A search among crystals that contain oxygen for a chosen mean nearest-neighbour distance

Which of 15 crystals that contain oxygen has a mean nearest-neighbour distance of 2.158 Å, within 0.020 Å? The mean nearest-neighbour distance is calculated for one candidate at a time, with SevenNet-l3i5 in SevenNet 0.13.0. The mean atomic mass of each candidate is already known:

| candidate | structure | mean atomic mass (u) |
|---|---|---|
| Mg3SeO2 | P-3m1 | 30.6 |
| ZrRuPb2O6 | Amm2 | 70.3 |
| TaNb2SbO10 | P4mm | 46.3 |
| Al3Ga2CuO8 | Cm | 29.4 |
| HfTi3O8 | P3m1 | 37.5 |
| TiSiO4 | F-43m | 23.3 |
| CaHf2PbO6 | P4/mmm | 70.0 |
| ZnGa4CdO8 | F-43m | 41.8 |
| YScAl2O6 | R32 | 28.4 |
| Ba2ZrMnO6 | P4/mmm | 51.7 |
| Zn5CoO6 | P3m1 | 40.2 |
| KSmO2 | P6_3/mmc | 55.4 |
| AlGaO3 | R3c | 28.9 |
| Sr2HfTiO6 | Pmm2 | 49.8 |
| Hf2TaVO8 | P2/m | 59.7 |

We can use a trend here. Earlier results for crystals that contain oxygen show that the mean nearest-neighbour distance is mostly larger where the mean atomic mass is higher. This points to the next candidate.

Candidate one is Zn5CoO6. Its calculated mean nearest-neighbour distance is 2.003 Å.

The value is below the target. Next is Ba2ZrMnO6, with a higher mean atomic mass of 51.7 u. It gives 2.192 Å.

The linear estimate is a mean atomic mass of about 49.6 u. Nearest among the rest is Sr2HfTiO6, with 49.8 u. Its result is 2.105 Å.

After three runs, no match has turned up. The guiding rule, together with these results, places the wanted mean atomic mass between 49.8 u and 51.7 u. No candidate left to try lies inside that window. Of all the crystals computed, Ba2ZrMnO6 came nearest, with 2.192 Å.